**Determination of the pressure at which ZnSnS2 (P-6m2) attains a given density**

Calculations with rev-vdW-DF2 in VASP 6.6.1 are used to determine the pressure at which the density of ZnSnS2 (P-6m2) equals 3.949 g/cm³, within 0.010 g/cm³. Only a limited set of settings is available for the calculations, namely 0, 0.5, 1 and 1.5 GPa.

The first run, at 0 GPa, gives 3.769 g/cm³. It is known that pressure raises the density. With the current value too low, the setting is therefore moved to 0.5 GPa, and 3.871 g/cm³ is obtained. Drawing a straight line through the two most recent results places the target at about 0.88 GPa. The calculation is carried out at 1 GPa, the setting closest to this, giving 3.955 g/cm³. The result agrees with the target within the tolerance, so the search is stopped after three runs.